Finding the pressure at which NaH2ClO (Cmcm) reaches a given lattice parameter a

At what pressure does the lattice parameter a of NaH2ClO (Cmcm) reach 7.8148 Å, to within 0.0100 Å? We answer this with calculations using PBEsol in VASP. In this exercise the calculations can be carried out only at the settings 0, 1.5, 3 and 4.5 GPa, so the answer must be chosen from among these values.

A first calculation at 0 GPa yields 7.9440 Å. So far the value is too high. Since pressure usually shortens the lattice parameters, the next setting should lie on the side that corrects this, and we therefore try 1.5 GPa, which gives 7.8149 Å. So 1.5 GPa is the answer, with a value of 7.8149 Å, reached after two runs.